# Finding a crystal with a given mean nearest-neighbour distance among crystals of three elements

Here the question is which of 11 crystals of three elements reaches a mean nearest-neighbour distance of 2.6732 Å within 0.0400 Å, answered by calculating one candidate at a time with HSE12s+SOC in the unnamed plane-wave code.

For each candidate, the known mean atomic mass is given in the following table.

| candidate | mean atomic mass (u) |
|---|---|
| Ti2AlRu3 (P4/mmm) | 71 |
| Ta2AlRu3 (P4/mmm) | 115 |
| MgTa2O6 (C2/m) | 54 |
| MgAs2O6 (C2/m) | 30 |
| AlRu3Mo2 (P4/mmm) | 87 |
| NbBiO4 (P2/c) | 61 |
| AlRu3W2 (P4/mmm) | 116 |
| MgNb2O6 (C2/m) | 34 |
| In4NiPd (P4/mmm) | 104 |
| MgV2O6 (C2/m) | 25 |
| In4AuPd (P4/mmm) | 127 |

Earlier results for crystals of three elements show that those with a higher mean atomic mass mostly have a larger mean nearest-neighbour distance. This trend guided the choice of candidates.

The search opens with MgAs2O6, whose mean nearest-neighbour distance comes out at 1.6988 Å. Since the value is below the target, the next choice is Ta2AlRu3, whose mean atomic mass is higher at 115 u. The result is 2.6599 Å. The search thus ends with this crystal, which meets the target within the tolerance.